This search covers 13 crystals that contain indium and looks for a band gap of 2.846 eV within 0.060 eV, using PBE as implemented in VASP 6.6.1 for one candidate after another.

The table below lists the mean nearest-neighbour distance of each candidate, taken from earlier calculations.

```json
[
  {"candidate": "Li3In2", "structure": "P-3m1", "mean nearest-neighbour distance (Å)": 2.786},
  {"candidate": "Na2InAuP2", "structure": "P-4m2", "mean nearest-neighbour distance (Å)": 2.792},
  {"candidate": "Al2In3BN6", "structure": "P31m", "mean nearest-neighbour distance (Å)": 1.830},
  {"candidate": "Li3InMo2As2O14", "structure": "P-1", "mean nearest-neighbour distance (Å)": 1.805},
  {"candidate": "InSb", "structure": "WC type", "mean nearest-neighbour distance (Å)": 3.395},
  {"candidate": "Al3InSb4", "structure": "Pmm2", "mean nearest-neighbour distance (Å)": 2.716},
  {"candidate": "Ga2In3Sb2P3", "structure": "Cm", "mean nearest-neighbour distance (Å)": 2.558},
  {"candidate": "GaIn3As2N2", "structure": "Pm", "mean nearest-neighbour distance (Å)": 2.252},
  {"candidate": "ScAl2InN4", "structure": "R3m", "mean nearest-neighbour distance (Å)": 2.151},
  {"candidate": "YSc2In2N5", "structure": "Cmcm", "mean nearest-neighbour distance (Å)": 2.297},
  {"candidate": "Al2GaInP4", "structure": "P-42m", "mean nearest-neighbour distance (Å)": 2.414},
  {"candidate": "In3Ag3PbSb", "structure": "Pm", "mean nearest-neighbour distance (Å)": 2.870},
  {"candidate": "Ga2InAs2P", "structure": "Imm2", "mean nearest-neighbour distance (Å)": 2.452}
]
```

Earlier results for crystals that contain indium show that those with a larger mean nearest-neighbour distance mostly have a smaller band gap. We use this to guide the choice among the candidates.

The first candidate is GaIn3As2N2. Its band gap comes out as 0.000 eV. That is too low, so next we take a crystal with a smaller mean nearest-neighbour distance: Li3InMo2As2O14, whose mean nearest-neighbour distance is 1.805 Å. It gives 2.857 eV. That is close enough to 2.846 eV, and this crystal is the one we were after.